For GeO2 (rutile), I searched for the biaxial strain in the (001) plane that brings the band gap to 1.15 eV ± 0.01 eV. All runs used PBE in VASP. In this setup, runs are possible only at 0, +0.8, +1.6 and +2.4 %.

I started at 0 % and obtained 1.20 eV. I started at the end of the available range and got a value that was too high. That leaves only the settings on one side, and I continued with +1.6 %, which gave 1.11 eV. From a straight line through the last two runs I expected the target near +0.89 %. The run at +0.8 %, the nearest setting, gave 1.15 eV. The result lies within the tolerance of the target, so no further runs are needed.